Search of crystals of space group R3 for a given minimum optical phonon frequency

Which of 13 crystals of space group R3 has a minimum optical phonon frequency of 63 cm⁻¹, within 4 cm⁻¹? Candidates are calculated one by one with PET-OMat-S+D3(BJ) in UPET 0.3.1.

Mean atomic mass, already available, per candidate:

| candidate | mean atomic mass (u) |
|---|---|
| Zr3SeS5 | 57.0 |
| AlGa4InAs6 | 72.5 |
| Li2WSnO6 | 41.2 |
| In8As7P | 92.1 |
| Li2ZrWO6 | 38.5 |
| Sr2CaGa3Ge3H3 | 53.8 |
| Sr2CaGa3Sn3H3 | 65.3 |
| Zr3Si3N8 | 33.6 |
| Sr2CaGa3Si3H3 | 42.6 |
| Sn3Se5S | 87.0 |
| ScAlCl6 | 35.6 |
| LaFe2BiO6 | 55.6 |
| Si3C3N8 | 16.6 |

Earlier results for crystals of space group R3 show that a higher mean atomic mass mostly comes with a lower minimum optical phonon frequency. This guides the choice of candidate. The first crystal calculated is Li2ZrWO6, with a minimum optical phonon frequency of 152 cm⁻¹. The result is above target, so Sn3Se5S, with a higher mean atomic mass of 87.0 u, is next. It gives 63 cm⁻¹. This crystal meets the target within tolerance. The search stops here.